# Dependence of the minimum direct gap of CaMg2CdSe4 (Cm) on biaxial strain in the (001) plane

The search determines the biaxial strain in the (001) plane at which the minimum direct gap of CaMg2CdSe4 (Cm) reaches 2.28 eV to within 0.01 eV, using r2SCAN calculations in VASP. Values exist only at 0, +1, +2 and +3 %, with no intermediate settings.

At 0 % the result is 2.52 eV. The next run uses +2 % and gives 2.37 eV. It lies on the only remaining side, because the first run, at an extreme setting, was too high.

By a straight line through the two latest runs, the target lies at about +3.2 %, so +3 % is next, giving 2.28 eV. The target of 2.28 eV is thus met within the tolerance.

A complete list of the runs, in the order made, follows.

| strain (%) | minimum direct gap (eV) |
|---|---|
| 0 | 2.52 |
| 2 | 2.37 |
| 3 | 2.28 |